### A target mean nearest-neighbour distance among crystals of four elements

Among 16 crystals of four elements, we look for one with a mean nearest-neighbour distance of 2.2531 Å, to within 0.0300 Å. Candidates are calculated one after another with PET-OMAD-S in UPET. Known in advance for every candidate: the mean atomic mass.

```
candidate	structure	mean atomic mass (u)
Ca3Hg3AsP2	P-6	95.4
Mg2ScTaS6	Fm-3m	46.7
K2TiBr2Cl4	Imm2	47.5
Ba6AgBiN2	P-6m2	116.9
ZrTiTa2W2	Pmna	144.8
Al3InAs3P	Pm	56.4
HfAlWC	P-6m2	100.3
Ba2CaNb3O9	Cmmm	49.2
TiNbCN	P4/mmm	41.7
Ta3Nb3P2N4	P1	78.3
Al2Ga3AsN4	R3m	39.4
Sr2VInS6	Pmm2	53.3
Hf4Ti2C3N3	Pm	74.0
Hf2Ta2NbC5	Imm2	87.2
ScAlBN3	P3m1	20.8
Zn3Hg2TeS4	R3m	85.3
```

In earlier results for crystals of four elements, the mean atomic mass and the mean nearest-neighbour distance mostly rise together: a higher mean atomic mass, a larger mean nearest-neighbour distance. This trend guides the search among the candidates.

First candidate: Hf4Ti2C3N3, with 2.1951 Å. The last result is too low, so the next candidate has a higher mean atomic mass: Ta3Nb3P2N4, with 78.3 u. It gives 2.2609 Å. The tolerance is met, and the search ends with this crystal.